Question: which of 16 crystals of the CsCl type has a linear thermal expansion coefficient at 300 K of 15 ×10⁻⁶/K, within 1 ×10⁻⁶/K? The linear thermal expansion coefficient at 300 K is calculated with PET-OMAD-S in UPET, one candidate at a time.

The Debye temperature of each candidate, known from earlier calculations, is listed below.

\begin{tabular}{lr}
\hline
candidate & elastic Debye temperature (K) \\
\hline
ZrZn & 278 \\
CaTl & 162 \\
NbMo & 322 \\
HfBe & 363 \\
LiHg & 167 \\
ZrOs & 338 \\
LiAg & 205 \\
ReW & 288 \\
HfRu & 345 \\
ScAg & 275 \\
ScRh & 340 \\
LuHg & 170 \\
LuAu & 185 \\
CrW & 387 \\
LiPd & 308 \\
CaHg & 189 \\
\hline
\end{tabular}

In earlier results for crystals of the CsCl type, Debye temperature and linear thermal expansion coefficient at 300 K mostly move in opposite directions, with a higher Debye temperature corresponding to a smaller linear thermal expansion coefficient at 300 K. Candidates are chosen accordingly. The search begins with ReW, for which the calculated linear thermal expansion coefficient at 300 K is 7 ×10⁻⁶/K. This is too low, so a crystal with a lower Debye temperature is next: LiAg, with a Debye temperature of 205 K. It gives 34 ×10⁻⁶/K. The straight line through the two latest results reaches the target near a Debye temperature of 263 K. The nearest candidate left is ScAg, at 275 K, which gives 15 ×10⁻⁶/K. This crystal satisfies the tolerance for the target value 15 ×10⁻⁶/K, which ends the search after three runs.